Using the unnamed code at the PBEsol level, we search for the share of Ga replaced by In that brings the volume per atom of Al5Ga3Sb4As4 (Cm) to 27.63 Å³ within 0.10 Å³. The accessible settings are limited to 0, 33.3, 66.7 and 100 %.

At 100 %, the initial calculation yields 28.41 Å³. Starting from the outermost setting produced a result that was too high. This leaves one side of the range, and 66.7 % is tried next, giving 27.70 Å³. This lies within the tolerance of the target, so the search ends after two runs.